Here is how I searched 12 crystals of space group Pmmm that contain copper for a density of 8.36 g/cm³, to within 0.30 g/cm³. Each candidate was calculated separately with MACE-MPA-0 in MACE 0.3.16.

I already had the mean atomic mass for all of them:

| candidate | mean atomic mass (u) |
|---|---|
| AlNiCu | 50 |
| NbCoCuAg | 81 |
| ZnCu3 | 64 |
| Al6Cu5Ir | 56 |
| SrCuSO | 50 |
| AlCu2Au | 88 |
| ZnAlCuAs2 | 61 |
| MgCuSO | 34 |
| TiCoCu2 | 58 |
| NiCuPd4Sn2 | 98 |
| Na3Cu3P2 | 40 |
| CaCuSO | 38 |

The choice was guided by earlier results on crystals of space group Pmmm that contain copper: those with a higher mean atomic mass mostly also have a higher density.

I started with CaCuSO, whose density came out at 3.77 g/cm³. Too low. Next I took NbCoCuAg, whose mean atomic mass is higher (81 u), and got 9.14 g/cm³. That was too high. I tried ZnAlCuAs2 next, with a mean atomic mass of 61 u, which is lower, and found 4.91 g/cm³. That was too low. I tried ZnCu3 next, with a mean atomic mass of 64 u, which is higher, and found 8.51 g/cm³. That makes this the crystal I was after, matching 8.36 g/cm³ closely enough.